A crystal with the wanted band gap among crystals of space group R3m

We looked for a crystal with a band gap of 1.68 eV, give or take 0.09 eV, among 10 crystals of space group R3m. Candidates were calculated one by one with r2SCAN+D3(BJ) in GPAW 26.7.0. Before these calculations, all structures had been relaxed with PBEsol. The mean atomic mass is already known for every candidate and is listed below.

| candidate | mean atomic mass (u) |
|---|---|
| MgZnO2 | 30.42 |
| Li2AlAuAs2 | 64.61 |
| NaBiSe2 | 97.48 |
| SiGe4SnN8 | 39.24 |
| MgZnSe2 | 61.91 |
| MgZnS2 | 38.45 |
| AlInP2 | 50.94 |
| SiGeSn2 | 84.53 |
| GaInSb2 | 107.02 |
| MgZnTe2 | 86.22 |

Since earlier results for crystals of space group R3m show a higher mean atomic mass mostly going with a smaller band gap, the search follows that pattern when choosing candidates.

Starting with GaInSb2, we get 0.00 eV. Too low. We move to a lower mean atomic mass and try Li2AlAuAs2 (64.61 u), which gives 0.00 eV. Since that is too low, we pick MgZnS2, whose mean atomic mass is lower at 38.45 u. Its result is 3.07 eV. Drawing a straight line through the last two points, the target should sit near a mean atomic mass of 50.29 u. AlInP2 is nearest among those left, with 50.94 u, and comes out at 1.68 eV. That matches the target of 1.68 eV, so the search ends here.